Tuning the minimum direct gap of Mg3ZnO4 (Pm-3m) by shear strain between [001] and [110]

The question addressed is which shear strain between [001] and [110] gives Mg3ZnO4 (Pm-3m) a minimum direct gap of 5.05 eV to within 0.01 eV. The answer comes from a series of G0W0@PBE calculations in VASP 6.6.1. The structures used here were relaxed beforehand with PBE, a separate method from the one used for the properties. Runs are possible only at the following settings: 0, +1.2, +2.4 and +3.6 %.

At +1.2 %, the starting point, the result is 5.11 eV. The value lies above the target. Since one run alone does not reveal the direction, a second run is made at +2.4 %, which gives 5.06 eV. Since the result falls inside the tolerance, the search is complete after two runs.